For BaSrHf2O6 (P4/mmm), I determine with r2SCAN calculations in GPAW the strain along [110] under uniaxial stress at which the volume per atom comes to 14.25 Å³ within 0.01 Å³. Calculations were feasible at -1, 0, +1 and +2 % and at no other setting.

I begin at 0 %, where I find 14.32 Å³. At this point my result was too high. It is known that stretching a crystal usually gives it more volume, so the next setting I chose was -1 %, and it yielded 14.25 Å³. This matches the target of 14.25 Å³ within the tolerance, so I stopped the search after two runs.